At which pressure does the minimum optical phonon frequency of HfNiSi (half-Heusler) come to 259.0 cm⁻¹, within 0.9 cm⁻¹? Calculations with PET-OMat-S in UPET 0.3.1 are used to answer this. Only the settings 0, 2, 4 and 8 GPa were available for the runs.

Starting at 0 GPa, the calculation gives 241.6 cm⁻¹. Starting at the edge of the range produced a result that was too low. The search therefore continues on the one remaining side with 2 GPa, for which the calculation gives 245.7 cm⁻¹.

From a linear estimate through the last two runs, the target lies near 8.5 GPa, so the next run is at 8 GPa, the closest setting available. It gives 259.2 cm⁻¹. That result lies close enough to 259.0 cm⁻¹, so no further run is needed.